## Search among crystals of space group Pmmn for a specified shear modulus

A shear modulus of 45.4 GPa, within 3.0 GPa, was sought among 11 crystals of space group Pmmn by calculating one candidate at a time with PET-OMat-S in UPET 0.3.1. For each candidate, the volume per atom is known from previous calculations and is shown in the table below.

| candidate | volume per atom (Å³) |
|---|---|
| Co3Ag | 12.69 |
| Ni3Ru | 11.62 |
| ScZrN2 | 11.81 |
| VNi4Mo | 11.84 |
| TiNiSi2 | 13.62 |
| NiCu2Sn | 13.81 |
| Cu3Bi | 16.36 |
| NiPdSi2 | 13.07 |
| CoCu | 11.33 |
| Ag2PdSn | 18.20 |
| Ni3Pd | 12.02 |

Among crystals of space group Pmmn, a larger volume per atom has been found in earlier results to go mostly with a lower shear modulus, and the choice of candidates was guided accordingly.

The first candidate is CoCu, whose shear modulus was calculated as 67.8 GPa. As the value exceeded the target, Co3Ag, whose volume per atom is larger at 12.69 Å³, was calculated next and gave 46.4 GPa. This crystal was therefore identified as the one sought, after two runs.